## Entropy at 298 K of ScN (rock salt) as a function of pressure, and where it meets the target

We want to know at which pressure the entropy at 298 K of ScN (rock salt) comes to 14.54 J/(K·mol of atoms), give or take 0.04 J/(K·mol of atoms). The calculations were done with PBEsol in VASP. I should say that runs are possible at 0, 1.5, 3 and 6 GPa and at nothing in between.

I started at 0 GPa, which gave 14.96 J/(K·mol of atoms). The first run was at one end of the available settings, and its result came out too high. That leaves only the settings on one side, so the next run used 3 GPa, which gives 14.52 J/(K·mol of atoms).

With 14.52 J/(K·mol of atoms) at 3 GPa, the target is met. In all, this took two runs. Between the runs, an interpolation puts exactly 14.54 J/(K·mol of atoms) at about 2.86 GPa.